This search looked for the pressure at which ZrHfO4 (P-4m2) had a lattice parameter a of 3.5262 Å, within 0.0020 Å. All runs used LDA in Quantum ESPRESSO. The available settings were 0, 2.5, 5 and 10 GPa, and no runs were made at other values.

The search began with a run at 10 GPa and a result of 3.5063 Å. The value at that point was too low. Since pressure usually shortens the lattice parameters, the next run used 2.5 GPa, which gave 3.5362 Å.

A linear estimate from the last two runs put the target at about 5.0 GPa, so we ran at 5 GPa, the closest setting available. It gave 3.5258 Å. This met the requirement, and no further runs were made.